For Al5GaN6 (P31m), the task is to find the biaxial strain in the (10-10) plane at which the mean nearest-neighbour distance comes to 1.908 Å, give or take 0.001 Å. The runs were done with PET-OMat-S in UPET. One thing to be aware of is that the setting cannot be varied freely. Runs are possible at -1, 0, +1 and +2 % and at no other values.

I started at 0 %, which gives 1.906 Å.

The current result is too low, and stretching a crystal usually moves its atoms apart. Putting those two together, the next setting to try was +1 %. It gave 1.913 Å.

Between 0 % and +1 % there is no setting left to try, and neither result is within the tolerance of the target. The target, 1.908 Å, lies between them. The nearest result is that of 0 %, 1.906 Å, and a linear interpolation puts the crossing at about +0.3 %.